**Matching a wanted maximum atomic spin moment within single layers that contain sulfur**

I wanted to find, among 8 single layers that contain sulfur, one with a maximum atomic spin moment of 3.103 μB give or take 0.090 μB. Each candidate was calculated in turn with PBE in CP2K.

I collected the mean nearest-neighbour distance of the candidates from earlier calculations in this table:

```
candidate  mean nearest-neighbour distance (Å)
VTeS                                    2.4875
Cr2AsPS8                                2.1801
NbVS4                                   2.4008
CrPS4                                   2.1149
CrAsS4                                  2.2478
VW2SeS5                                 2.4031
VSnS4                                   2.4351
CrS2                                    2.3576
```

In earlier results for single layers that contain sulfur, the ones with a larger mean nearest-neighbour distance mostly had a smaller maximum atomic spin moment, which is what I used here.

For CrPS4, my first candidate, the maximum atomic spin moment is 3.197 μB.

This is too high, so a crystal with a larger mean nearest-neighbour distance is next: Cr2AsPS8, with 2.1801 Å. It gives 3.207 μB.

That result for Cr2AsPS8 goes against the trend, so the mean nearest-neighbour distance alone doesn't decide it. I continued from this point. With the value too high, the next candidate is CrAsS4, with a larger mean nearest-neighbour distance (2.2478 Å). It yields 3.165 μB.

So this is the crystal I was looking for.